## Search over biaxial strain in the (11-20) plane for a set density in CoPdSO (R3m)

The aim is to find the biaxial strain in the (11-20) plane at which the density of CoPdSO (R3m) reaches 6.94 g/cm³, to within 0.01 g/cm³. Calculations with PBEsol in VASP are used for this. The choice of setting is confined to -2, -1, 0, +1 and +2 %.

The first run, at -1 %, gives 7.14 g/cm³. Current value: too high. As stretching a crystal usually lowers its density, the search turns to 0 %, which returns 7.08 g/cm³. Drawing a straight line through the last two results gives about +2.3 %, so the next run is at +2 %, the nearest setting. It gives 6.94 g/cm³. This is within the tolerance, so the search ends.